We want to know at which biaxial strain in the (001) plane the minimum direct gap of RbLaAu4O8 (I-4) comes to 1.555 eV, allowing 0.007 eV either way. PBEsol calculations in VASP will tell us. In this exercise, calculations are limited to -3.6, -2.4, -1.2 and 0 %.

At 0 %, the first calculation gives 1.645 eV.

With −2.4 %, the next run gives 1.558 eV. This is the only direction left, because the first run used the last setting at one end of the range and its value was too high. That is close enough: −2.4 % gives 1.558 eV, within the tolerance. The search is finished after two runs.